The aim is to find, among 10 crystals that contain cadmium, one with a band gap of 1.069 eV, to within 0.040 eV. The band gap is calculated with HSE06@PBE in GPAW 26.7.0, one candidate at a time. Before the calculations, the structures were relaxed using PBE.

The mean atomic mass of each candidate is already known and is listed below.

```
candidate           mean atomic mass (u)
CdMoSnO6 (P312)                     47.0
ZnCd3Se4 (Cm)                       89.8
ZnCd3Se2S2 (Pmm2)                   78.1
MgZn3Cd2O6 (R3)                     45.1
Cd5PbTe5Se (P3m1)                  123.9
MgZnCd2Se4 (Pm)                     78.8
Cd3Te2S (I-4m2)                    104.1
Zn3CdTeSeS2 (Pmm2)                  72.4
Ga2CdTe4 (I-4)                     108.9
Zn2CdSe3 (Cm)                       80.0
```

For crystals that contain cadmium, earlier data link a higher mean atomic mass to a smaller band gap in most cases, and this steers the selection.

Candidate one is CdMoSnO6: 3.530 eV. Too high, so the search moves to a higher mean atomic mass and takes Cd5PbTe5Se, with 123.9 u. The result is 1.074 eV. That matches the target of 1.069 eV within the tolerance, so this is the crystal looked for, found after two runs.